PBE calculations in FLEUR MaX-R8.1, one candidate at a time, seek a band gap of 0.333 eV (within 0.040 eV) among 11 crystals of space group P6_3mc. The crystal structures were relaxed beforehand with PBEsol.

Each candidate's mean atomic mass is known beforehand and listed below.

```json
[
  {"candidate": "Sr2Li2AlSn", "mean atomic mass (u)": 55.8},
  {"candidate": "VGaC2", "mean atomic mass (u)": 36.2},
  {"candidate": "SiGe3", "mean atomic mass (u)": 61.5},
  {"candidate": "TiCuSn", "mean atomic mass (u)": 76.7},
  {"candidate": "LiCoO2", "mean atomic mass (u)": 24.5},
  {"candidate": "MgAuSn", "mean atomic mass (u)": 113.3},
  {"candidate": "WN", "mean atomic mass (u)": 98.9},
  {"candidate": "TiSiC2", "mean atomic mass (u)": 25.0},
  {"candidate": "NbInC2", "mean atomic mass (u)": 57.9},
  {"candidate": "NbAlC2", "mean atomic mass (u)": 36.0},
  {"candidate": "YAuGe", "mean atomic mass (u)": 119.5}
]
```

Among crystals of space group P6_3mc, those with a higher mean atomic mass have mostly had a smaller band gap in earlier results, and the choice of candidates follows this. MgAuSn comes first and gives 0.000 eV. Too low, hence a lower mean atomic mass. TiCuSn, at 76.7 u, gives 0.000 eV. To bring the value up, Sr2Li2AlSn with a lower mean atomic mass (55.8 u) is calculated next: 0.000 eV. The result is too low, so TiSiC2 follows, with a lower mean atomic mass of 25.0 u. It yields 1.003 eV. A straight line through the last two results puts the target at a mean atomic mass of about 45.6 u. Of those left, VGaC2 comes nearest (36.2 u) and gives 0.348 eV. The result is within the tolerance, and this crystal is the one sought.